Finding the pressure that sets the minimum direct gap of ZnO (wurtzite)

We look for the pressure at which ZnO (wurtzite) has a minimum direct gap of 2.64 eV. A deviation of up to 0.01 eV is accepted. Each run is an HSE06@PBE calculation with GPAW. Structure relaxation was done separately, with PBEsol. Runs can be done at 0, 2, 4, 6 and 8 GPa and nowhere else. Any answer has to come from one of these settings.

Starting point: 0 GPa. This gives 2.58 eV. Run one sat at the edge of the available settings. The value it gave was too low. So the search can only move one way from here. Next up is 2 GPa, which gives 2.61 eV.

A straight line through the last two points hits the target near 4.0 GPa. Running at 4 GPa, the closest setting, gives 2.65 eV. The result falls within the tolerance. The search is done, with three runs in total.